# Search for the pressure that gives Bi2Se3 (R-3m) the wanted density

The aim is to find the pressure at which Bi2Se3 (R-3m) has a density of 7.76 g/cm³ (within 0.02 g/cm³), using PBE+D3(BJ) calculations carried out with the unnamed plane-wave code. At -1, 0, 0.3, 0.7, 1.5 and 7.5 GPa, and at no other setting, runs could be performed.

The search begins at 0 GPa, where the result is 7.71 g/cm³.

It is known that pressure raises the density. With the current value too low, 0.7 GPa is chosen next and yields 7.84 g/cm³.

From a straight line through the two most recent results, the target should be met at roughly 0.27 GPa. At 0.3 GPa, the nearest available setting, the result is 7.77 g/cm³.

This lies within the tolerance, so the search ends here.